### Finding a crystal with a given density among crystals that contain phosphorus

The aim is to identify, among 14 crystals that contain phosphorus, one with a density of 3.660 g/cm³ (within 0.090 g/cm³), calculating candidates one after another with PBE+D3 in SIESTA 5.4.2.

Each candidate's mean atomic mass, known before the search, is shown below.

```
candidate            mean atomic mass (u)
MgZnPF (P-6m2)                         35
Ga4In2Sb4AsP (P3m1)                    92
Ga3SbAsP (Imm2)                        73
Al4SbAsP2 (Cm)                         46
In2AsP (R3m)                           84
AlP (wurtzite)                         29
BaCaMg4P4 (P2/m)                       40
InAgP2O6 (C2)                          38
Al2GaInP4 (R3m)                        45
In3BP4 (P-43m)                         60
AlIn2P3 (P3m1)                         58
In2AsP (P-4m2)                         84
Al2InAsP2 (I-4m2)                      51
PI3 (R-3)                             103
```

Earlier results for crystals that contain phosphorus show that those with a higher mean atomic mass mostly have a higher density. This trend guided the choice of candidates.

For PI3, the first candidate, the result is 4.955 g/cm³. The value lies above the target. The search therefore moves to Ga3SbAsP, whose mean atomic mass of 73 u is lower, and obtains 4.904 g/cm³. As the value is above the target, Al2GaInP4 is chosen next for its lower mean atomic mass of 45 u, and it gives 3.400 g/cm³. From a straight line through the two most recent results, the target corresponds to a mean atomic mass of roughly 50 u. The nearest remaining candidate, Al2InAsP2 (51 u), gives 3.628 g/cm³. The search thus ends with this crystal, which meets the target within the tolerance.